Search for the biaxial strain in the (0001) plane that brings the band gap of Ga3InSeS3 (P3m1) to 1.417 eV, within 0.030 eV, using r2SCAN+D3(BJ) calculations in VASP. Structures were relaxed beforehand with PBE+D3(BJ). Calculations are limited to the settings -0.8, 0, +0.8 and +1.6 %.

Run 1, at 0 %, gives 1.563 eV.

Result above target, direction not yet known. A further run at +1.6 % gives 1.217 eV.

Drawing a straight line through the last two points puts the target near +0.68 %. The closest setting on offer is +0.8 %. Result: 1.396 eV.

That meets the target of 1.417 eV within tolerance. No further runs needed.

Each of the runs above appears in the following table, in chronological order.

| strain (%) | band gap (eV) |
|---|---|
| 0 | 1.563 |
| 1.6 | 1.217 |
| 0.8 | 1.396 |